# A search among crystals that contain sodium for a given transverse speed of sound

We calculate the transverse speed of sound of 12 crystals that contain sodium one after the other with r2SCAN in the unnamed plane-wave code, until a value lies within 0.080 km/s of 2.556 km/s. The table below lists the mean nearest-neighbour distance of every candidate, taken from earlier calculations.

| candidate | mean nearest-neighbour distance (Å) |
|---|---|
| NaNbO3 (R-3) | 1.9829 |
| NaPt2 (cubic Laves) | 2.8069 |
| KNaAl2Te4 (I422) | 2.8516 |
| NaNbO3 (cubic perovskite) | 2.1378 |
| NaNbO3 (R3c) | 1.9870 |
| NaH3SeO5 (Cc) | 1.3793 |
| NaScZn4P4 (P2/m) | 2.4539 |
| NaScZn4As4 (P2/m) | 2.5475 |
| NaCu2 (cubic Laves) | 2.6701 |
| NaAsSe2 (R-3m) | 2.7880 |
| NaZnGe (P4/nmm) | 2.7354 |
| NaLiAl2O4 (C222_1) | 1.8444 |

Earlier results for crystals that contain sodium show that those with a larger mean nearest-neighbour distance mostly have a lower transverse speed of sound. This guides the choice of candidates. For NaNbO3 (R-3), the first candidate, the transverse speed of sound comes out at 3.200 km/s. Above target, so the search moves to NaNbO3 (cubic perovskite), with a larger mean nearest-neighbour distance (2.1378 Å), and obtains 5.038 km/s. Contrary to the rule of thumb, NaNbO3 (cubic perovskite) lies further from the target than the previous candidate. The mean nearest-neighbour distance evidently does not decide the outcome alone, and the search goes on. Since the value is above the target, the next candidate has a larger mean nearest-neighbour distance: NaPt2 at 2.8069 Å, giving 2.419 km/s. Joining the last two results by a straight line gives a mean nearest-neighbour distance of roughly 2.7719 Å. Among those left, NaAsSe2 is nearest at 2.7880 Å. It yields 2.536 km/s. With this result the crystal in question is found, after four runs.